At which pressure does SrTe (rock salt) attain a lattice parameter a of 6.4382 Å, to within 0.0090 Å? This was determined from LDA calculations performed with SIESTA 5.4.2. Calculations are available only at the following settings: 0, 1, 2 and 4 GPa.

At 0 GPa, the calculation gives 6.5367 Å.

It is known that pressure usually shortens the lattice parameters. As the value so far was too high, the search moved to 1 GPa, where the result was 6.4868 Å.

A linear estimate from the last two results places the target near 2.0 GPa. At the closest available setting, 2 GPa, we obtain 6.4419 Å.

The tolerance is thus satisfied, and the search terminates after three runs.